At which biaxial strain in the (0001) plane does the minimum direct gap of GaIn3Se2S2 (P3m1) come to 0.89 eV within 0.04 eV? This was determined from a series of PBE+D3 calculations performed with CP2K. All calculations used structures that had been relaxed beforehand with PBE+D3(BJ). Runs are available at -3, -1.5, 0 and +1.5 % and at no other settings.

The first run, at -3 %, gives 1.15 eV. Since the first run was made at an extreme setting and the value obtained was too high, the remaining settings all lie on one side. Of these, -1.5 % is the next, and it gives 0.87 eV. With 0.87 eV at -1.5 %, the target of 0.89 eV is reached. The search took two runs. Exactly 0.89 eV would be expected near -1.61 %, as estimated by interpolation between the runs.